Which of 9 argon interstitials has a defect formation energy of 4.056 eV, to within 0.200 eV? Calculations with r2SCAN in VASP, one candidate at a time, answer this.

Earlier calculations provide the maximum shift of a host atom for every candidate, shown here.

| candidate | crystal structure | defect | max. shift of a host atom (Å) |
|---|---|---|---|
| Cd3TeSeS | P3m1 | Ar interstitial, cell of 25 atoms | 0.2 |
| AlIn4As4P | Cm | Ar interstitial, cell of 31 atoms | 0.2 |
| WO3 | ReO3 type | Ar interstitial, cell of 33 atoms | 0.1 |
| Al2Ga3InN6 | P3m1 | Ar interstitial, cell of 37 atoms | 1.3 |
| KMgBi | P4/nmm | Ar interstitial, cell of 25 atoms | 0.2 |
| InAs | wurtzite | Ar interstitial, cell of 37 atoms | 0.2 |
| La3AgSiS7 | P6_3 | Ar interstitial, cell of 25 atoms | 0.9 |
| AlInP2 | P-4m2 | Ar interstitial, cell of 33 atoms | 0.2 |
| YSc2InN4 | Pmmm | Ar interstitial, cell of 33 atoms | 0.6 |

The choice is guided by earlier results for argon interstitials, in which candidates with a larger maximum shift of a host atom mostly have a higher defect formation energy. The first candidate is the Ar interstitial in KMgBi, and its defect formation energy comes out as 1.156 eV. Too low, then, so we look for a larger maximum shift of a host atom and pick the Ar interstitial in La3AgSiS7 (0.9 Å). The result is 3.023 eV. The last two results, taken on a straight line, reach the target at a maximum shift of a host atom of approximately 1.3 Å. The candidate closest to this value is the Ar interstitial in Al2Ga3InN6 (1.3 Å), for which the result is 7.241 eV. Across three runs, nothing turned up. The results and the search rule together point to a maximum shift of a host atom somewhere between 0.9 Å and 1.3 Å, and no remaining candidate has a value there. Of those calculated, the Ar interstitial in La3AgSiS7 came closest, with 3.023 eV.